Runs with PBEsol in VASP are used to find the strain along [110] under uniaxial stress at which Sr2TiO4 (I4/mmm) has a volume per atom of 13.50 Å³, to within 0.02 Å³. Calculations are available only at the following settings: 0, +1.5, +3 and +4.5 %.

A first calculation at 0 % gives 13.44 Å³.
Because stretching a crystal usually gives it more volume, a value that is too low points the search towards +3 %, where the result is 13.65 Å³.
The last two runs, joined by a straight line, point to about +0.9 %. The nearest setting that can be used is +1.5 %, giving 13.54 Å³.
Here the search finishes with no setting inside the tolerance. The results for 0 % and +1.5 %, which sit next to each other among the available settings, bracket the target of 13.50 Å³. The nearest result is that of +1.5 %, 13.54 Å³, and a linear estimate puts the target at about +0.9 %.